At which biaxial strain in the (0001) plane does the band gap of WSeS (P-6m2) come to 1.16 eV, within 0.02 eV? Calculations with HSE06 in PySCF answer this. The crystal structures come from an earlier relaxation with a different method, r2SCAN+D3(BJ). Only the settings -1, -0.5, 0, +0.5 and +1 % are available for this search.

The initial setting is +1 %, and the result is 0.93 eV. The first result, from a setting at the end of the range, lies below the target. The remaining settings all lie on one side, and the search picks 0 % from them. This run returns 1.16 eV. With this result inside the tolerance, the search concludes after two runs.